The question is which of 11 crystals of two elements has a minimum direct gap of 4.0 eV, within 0.1 eV. The minimum direct gap is calculated with PBE+D3(BJ) in the unnamed code, one candidate at a time. The following table collects the volume per atom of each candidate from earlier calculations.

| candidate | structure | volume per atom (Å³) |
|---|---|---|
| GaS | P6_3/mmc | 21.6 |
| ZrSe2 | CdI2 type | 24.3 |
| CrI3 | BiI3 type | 32.7 |
| MoTe2 | 2H-MoS2 type | 24.2 |
| HfS2 | CdI2 type | 21.6 |
| MoS2 | 2H-MoS2 type | 17.3 |
| Bi2Te3 | tetradymite | 33.6 |
| SnSe2 | CdI2 type | 25.6 |
| WSe2 | P6_3/mmc | 19.8 |
| MoSe2 | 2H-MoS2 type | 19.7 |
| MgS | rock salt | 17.1 |

Among crystals of two elements, a larger volume per atom mostly goes with a smaller minimum direct gap, according to earlier results. The search uses this trend to pick the next candidate.

1. ZrSe2 comes first and gives 0.9 eV.
2. Since the result falls short of the target, the next choice is MgS, whose volume per atom of 17.1 Å³ is smaller. It yields 4.0 eV.

The search therefore ends here, with this crystal as the one sought.